The question is which of 15 crystals that contain tungsten reaches a maximum zone-centre phonon frequency without LO shift of 494 cm⁻¹, with a tolerance of 20 cm⁻¹. Candidates are calculated individually with SevenNet-l3i5 in SevenNet 0.13.0. Earlier calculations give the mean nearest-neighbour distance for every candidate, as shown in the following table.

```
candidate  structure  mean nearest-neighbour distance (Å)
ZrWC            P3m1                                2.168
ZrWO4             Pc                                2.087
Ti3Co8W          R3m                                2.462
ZrAl6W          C2/m                                2.703
WSiGe           I4mm                                2.662
Ti2WN3          Immm                                2.115
HfTaW4         F-43m                                2.823
Fe2WB3          Cmcm                                1.984
RuWSi3Ge        P4mm                                2.628
HfWO4             Pc                                2.076
TiWGe           I4mm                                2.668
W2MoO9          Cmmm                                1.928
Fe2WB3          Amm2                                1.983
VW2N3            R32                                2.154
WMo2            Fmmm                                2.740
```

The candidates are crystals that contain tungsten. For such crystals that contain tungsten, earlier results link a larger mean nearest-neighbour distance with a lower maximum zone-centre phonon frequency without LO shift in most cases. The choice relies on this link.

For the first candidate, WMo2, the maximum zone-centre phonon frequency without LO shift comes out as 219 cm⁻¹.

The result is too low, so the next candidate has a smaller mean nearest-neighbour distance: Ti3Co8W, at 2.462 Å. It gives 369 cm⁻¹.

On a linear estimate, the target corresponds to a mean nearest-neighbour distance of about 2.230 Å. Among the candidates not yet tried, ZrWC is closest with 2.168 Å. Its result is 472 cm⁻¹.

Joining the two most recent results by a straight line indicates a mean nearest-neighbour distance of about 2.105 Å. Among those left, Ti2WN3 (2.115 Å) lies nearest and gives 491 cm⁻¹.

With this result the target of 494 cm⁻¹ is met, and the search stops after four runs.